We want the lattice parameter c of Zr4Pd3PtSi4 (Pm) to come to 7.673 Å, give or take 0.007 Å, and we look for the share of Si replaced by Ge that does this. Each run is a PET-OMat-S calculation in UPET 0.3.1. The available settings are 0, 25, 50, 75 and 100 %, and no others can be used for a run.

The starting run at 100 % comes out at 7.772 Å. The first run used a setting at one end of the range, and its value came out too high. That leaves only settings on one side, so the next run uses 50 %, which gives 7.704 Å. From the last two runs, a straight line suggests 27 %. We take the nearest available setting, 25 %, and obtain 7.690 Å. We keep going the same way, to 0 %, and obtain 7.654 Å. The target of 7.673 Å falls between the results for 0 % and 25 %, but both miss it by more than the tolerance. Of the two, 25 % is closer, giving 7.690 Å. Interpolating linearly between them, we would reach 7.673 Å at about 13 %.

The following table summarises the runs discussed so far, from first to last.

| share replaced (%) | c (Å) |
|---|---|
| 100 | 7.772 |
| 50 | 7.704 |
| 25 | 7.690 |
| 0 | 7.654 |